## Finding the strain along [001] under uniaxial stress that gives Mg2GeSnN4 (Pc) a chosen uniaxial stress

The aim is to find the strain along [001] under uniaxial stress at which Mg2GeSnN4 (Pc) has a uniaxial stress of 1.831 GPa, within 0.400 GPa. The runs were made with PET-MAD-S 1.6 in UPET. Calculations can be run only at the settings -2, -1, +1 and +2 %, so the answer has to be taken from among these values.

At +2 %, the first run yields 3.805 GPa. It is known that more stretching needs more tensile stress. As the value obtained so far is too high, the search moves to −1 %, and the result there is −1.994 GPa. A straight line through the last two runs reaches the target at about +1.0 %. The nearest available setting is +1 %, which gives 1.867 GPa. The result lies within the tolerance, and the search stops here.